## Search over pressure for the wanted lattice parameter b of TiVMoN3 (Imm2)

This part of the work searches over pressure for TiVMoN3 (Imm2) until its lattice parameter b matches 4.192 Å to within 0.002 Å, using r2SCAN calculations in VASP. Only 0, 3, 6 and 9 GPa are open to us as settings for the runs.

At 0 GPa, the starting point, the result is 4.214 Å. So far the result is too high. Since pressure usually shortens the lattice parameters, we moved to 6 GPa next, and that gave 4.192 Å. With that inside the tolerance, we can stop. The search used two runs altogether.